## Selecting among crystals of space group P4/mmm by density of states near the Fermi level

Using PBE in CP2K, we calculate the density of states near the Fermi level of 11 crystals of space group P4/mmm one by one until we find a value within 0.03 states/eV per atom of 0.40 states/eV per atom. Keep in mind that the geometries come from an earlier relaxation with PBEsol. We already have the mean atomic mass for all candidates, as listed here.

\begin{tabular}{lr}
\hline
candidate & mean atomic mass (u) \\
\hline
Al2RhRu & 64 \\
Ba2VInO6 & 54 \\
HfNiSi2 & 73 \\
Sr2ZrVO6 & 41 \\
Ti2Ta2NbRu5 & 106 \\
PtRhW6 & 175 \\
K2WSnO6 & 48 \\
TiFePd6 & 93 \\
ReWO6 & 58 \\
V2InAgO6 & 42 \\
Al3NiCu2 & 44 \\
\hline
\end{tabular}

Among crystals of space group P4/mmm, a higher mean atomic mass has mostly gone with a higher density of states near the Fermi level in earlier results, and this guides which candidate to try next.

Starting with HfNiSi2, we obtain 0.46 states/eV per atom.

That is above the target, so the next candidate should have a lower mean atomic mass: ReWO6, whose mean atomic mass is 58 u. It gives 0.17 states/eV per atom.

The last two results, joined by a straight line, indicate a mean atomic mass of about 70 u. The next candidate is therefore Al2RhRu, whose mean atomic mass of 64 u is closest, and the calculation gives 0.41 states/eV per atom.

This crystal meets the target of 0.40 states/eV per atom within the tolerance, so it is the one we were looking for, found after three runs.